Among 11 crystals of two elements, I looked for one with a band gap of 1.38 eV (within 0.20 eV), calculating the candidates one after another with HSE06+SOC in the unnamed code.

The table below gives the mean atomic mass of each candidate, which is already available.

```
candidate             mean atomic mass (u)
CoSb3 (skutterudite)                 106.1
PbF2 (fluorite)                       81.7
ZnTe (zinc blende)                    96.5
InN (wurtzite)                        64.4
TlI (CsCl type)                      165.6
Na2Te (antifluorite)                  57.9
SrF2 (fluorite)                       41.9
Ta3N5 (Cmcm)                          76.6
LaN (rock salt)                       76.5
Sb2Te3 (tetradymite)                 125.3
InSe (P6_3/mmc)                       96.9
```

The choice of candidates is guided by earlier results for crystals of two elements, in which a higher mean atomic mass has mostly gone together with a smaller band gap.

1. First up is Ta3N5, with a result of 2.22 eV.
2. Being too high, this calls for a candidate with a mean atomic mass that is higher. ZnTe, at 96.5 u, gives 1.99 eV.
3. The result is too high, so a crystal whose mean atomic mass is higher comes next. That is CoSb3 (106.1 u), which gives 0.55 eV.
4. A straight line through the last two results puts the target at a mean atomic mass of about 100.6 u. Of the remaining candidates, InSe comes closest at 96.9 u, and it gives 1.25 eV.

That matches the target of 1.38 eV, and the search ends after four runs.